This search looks for the biaxial strain in the (0001) plane that gives Rh3Pb2S2 (R-3m) a density of 9.62 g/cm³, to within 0.02 g/cm³. Each run is an r2SCAN calculation in VASP 6.6.1. The possible settings are -1.6, -0.8, 0, +0.8 and +1.6 %. Values between them were not calculated.

The first run, at 0 %, gives 9.80 g/cm³. The result so far was too high. Since stretching a crystal usually lowers its density, the next run used +0.8 %. It gave 9.71 g/cm³. The last two runs define a straight line. It meets the target at about +1.60 %. The next run is at +1.6 %, the nearest setting. The result is 9.63 g/cm³. The search ends at +1.6 %. The value there is 9.63 g/cm³, which meets the target.